Among 9 crystals that contain carbon, one was sought with a minimum direct gap of 1.5 eV, within 0.1 eV. The PBEsol calculations, run in GPAW 26.7.0, took one candidate at a time. The structures used here had first been relaxed with PBE.

For each candidate, the mean atomic mass was known beforehand:

```
candidate	mean atomic mass (u)
Si3Pb2C5 (Cm)	55.9
TiSi2C3 (P6_3mc)	23.3
TiCO4 (I4_1/amd)	20.6
SiPbC2 (P-4m2)	64.8
HfTiSi8C10 (Cm)	28.6
Si2SnCO8 (C2)	26.2
HfSi4C5 (Cm)	35.1
TiSi2CO8 (C2)	20.3
CaCO3 (Ama2)	20.0
```

For crystals that contain carbon, earlier results suggested that a higher mean atomic mass usually meant a smaller minimum direct gap, so the search followed that lead. First came Si2SnCO8, and its minimum direct gap turned out to be 2.8 eV. Since the value was above the target, HfSi4C5 was tried next, with a higher mean atomic mass of 35.1 u. The result was 1.4 eV. This crystal met the target, and the search ended there.